The target is a band gap of 3.204 eV ± 0.010 eV for Cs2PbO3 (Cmc2_1). The required pressure is found from HSE06@PBE runs in GPAW 26.7.0. The underlying crystal structures were obtained by relaxation with PBEsol. Calculations are available only at 0, 1, 2 and 4 GPa.

Starting at 0 GPa gives 2.952 eV. The first run, at an extreme setting, gave a value too low, so only settings on one side remain. 1 GPa is next and gives 3.022 eV. The last two results, joined by a straight line, meet the target near 3.6 GPa. At 4 GPa, the closest available setting, the value is 3.204 eV. This is within tolerance, and the search ends.